Using the unnamed code with LDA, runs at several settings were made to find the biaxial strain in the (100) plane at which the density of FeCoPt2B4 (Pm) is 12.61 g/cm³, within 0.02 g/cm³. Only the settings -1.6, -0.8, 0, +0.8 and +1.6 % were available for the runs.

I started with a run at -0.8 %, which gives 12.66 g/cm³.

It is known that stretching a crystal usually lowers its density. As the current value was too high, this pointed towards 0 %, and that run returned 12.54 g/cm³. Neither -0.8 % nor 0 % meets the tolerance, although the target of 12.61 g/cm³ lies between their results and the two settings are neighbours. The closest result is 12.66 g/cm³, from -0.8 %. Drawing a straight line between both results gives about -0.47 % for the target.